This search covers 11 crystals of space group I-42m. The goal is a lattice thermal conductivity at 300 K of 48.86 W/(m K) within 2.00 W/(m K), and candidates are calculated one after another using PBEsol in VASP 6.6.1. For each candidate we already have the Debye temperature from previous calculations, as listed here:

| candidate | elastic Debye temperature (K) |
|---|---|
| Si7C | 693.54 |
| Al4SbAs3 | 349.20 |
| GaAl3As4 | 365.74 |
| Zn2GaCuS4 | 361.92 |
| Al3GaSb4 | 273.41 |
| TlAgHg2Te4 | 138.48 |
| AlGa2InAs4 | 311.79 |
| ZnCu2GeTe4 | 221.07 |
| Cu2HgGeTe4 | 194.59 |
| MgZn3Se4 | 260.58 |
| CdAg2SiTe4 | 172.02 |

In earlier results for crystals of space group I-42m, candidates with a higher Debye temperature mostly showed a higher lattice thermal conductivity at 300 K. That trend guides the selection here.

Starting with MgZn3Se4, we obtain 11.73 W/(m K). To bring the value up toward the target, we try a higher Debye temperature. GaAl3As4, at 365.74 K, gives 38.81 W/(m K). The result falls short, so we pick Si7C, with a higher Debye temperature of 693.54 K. Its result is 73.66 W/(m K). Based on the results so far and the rule used to guide the search, the crystal we want should have a Debye temperature between 365.74 K and 693.54 K. None of the remaining untried candidates falls in that range. The closest result was that of GaAl3As4, at 38.81 W/(m K).